# A crystal with the wanted effective hole mass among crystals of space group Imm2

Which of these 8 crystals of space group Imm2 has an effective hole mass of 0.61 mₑ, within 0.04 mₑ? I calculated the effective hole mass one candidate at a time with SCAN in VASP 6.6.1. All structures come from an earlier relaxation with r2SCAN.

Earlier calculations give the band gap of every candidate, listed below.

```
candidate	band gap (eV)
NaLi2Lu3Rh3Sb3	0.34
LaSc3S6	1.39
LaSc3Se6	1.01
AlIn2As2P	0.89
LaSc3O6	4.14
MgZnHgTe3	0.84
Al5GaIn2As8	1.00
Mg2SiH2O5	4.96
```

The choice leans on earlier results for crystals of space group Imm2, where a larger band gap has mostly meant a larger effective hole mass.

The first run is for AlIn2As2P: 0.16 mₑ.

That's too low, so next is a crystal with a larger band gap: LaSc3S6, at 1.39 eV. It gives 0.63 mₑ.

This result fits, so this crystal is the answer and the search ends.